Finding the strain along [001] under uniaxial stress at which NaSi (C2/c) reaches a target minimum direct gap

The aim of this numerical experiment is to find the strain along [001] under uniaxial stress at which the minimum direct gap of NaSi (C2/c) reaches 2.550 eV, within 0.010 eV, using GLLB-SC calculations in GPAW 26.7.0. The structures used here were not relaxed in the present calculations but had previously been relaxed with PBEsol. Runs are available at -2, -1, 0, +1 and +2 % and at no other setting.

The first run, at 0 %, gives 2.593 eV. The result lies above the target. One run alone does not reveal the direction in which to move, so we try −2 % next and obtain 2.717 eV. From a straight line through the last two points, the target should lie at about +0.7 %. The closest setting that can be used is +1 %, which yields 2.547 eV. The target of 2.550 eV is thus met within the tolerance, which concludes the search.